Search over pressure for the target lattice parameter a of Ni8Si3Ge (Imm2)

For Ni8Si3Ge (Imm2), the pressure is varied until the lattice parameter a equals 3.8692 Å within 0.0020 Å. Each run is a PBEsol calculation in VASP. Runs are available only at the following settings: 0, 2, 4, 6 and 8 GPa.

A first calculation at 0 GPa returns 3.8950 Å. The current value is too high. Since pressure usually shortens the lattice parameters, the next run uses 2 GPa. It gives 3.8849 Å. By a linear estimate, the target lies at about 5.1 GPa. Running at the nearest available setting, 6 GPa, gives 3.8657 Å. Results at 2 GPa and 6 GPa bracket the target. The next run is at 4 GPa, which lies between them, and gives 3.8751 Å. The results for the adjacent settings 4 GPa and 6 GPa enclose 3.8692 Å, yet each lies outside the tolerance. The closest result belongs to 6 GPa and amounts to 3.8657 Å. Joining the two results by a straight line gives an estimate of about 5.3 GPa for the target.